At what share of As replaced by Sb does AlTlAsP (P3m1) reach a lattice parameter a of 4.1377 Å, to within 0.0060 Å? I run r2SCAN calculations in VASP to answer that. Keep in mind that the setup allows 0, 25, 50, 75 and 100 % and nothing else.

I start at 50 % and get 4.1730 Å. That is too high, and one run does not tell me which way to go, so I make a second run at 0 %. It gives 4.1061 Å. A straight line through the last two results points to about 24 %. I run 25 %, the closest setting available, and it gives 4.1400 Å. That is within the tolerance, and the search stops here.